Question: at which thickness of a hydrogen-capped film with (0001) faces does the electron affinity of C (P6_3/mmc) reach 0.74 eV, within 0.01 eV? Calculations with PBEsol in VASP answer it. Runs are available only at 6.2, 8.3, 10.4 and 12.5 Å.

Starting at 10.4 Å gives 0.77 eV. This is above the target. To find the direction, a second run is made at 12.5 Å. It gives 0.75 eV. This is within the tolerance. The search ends.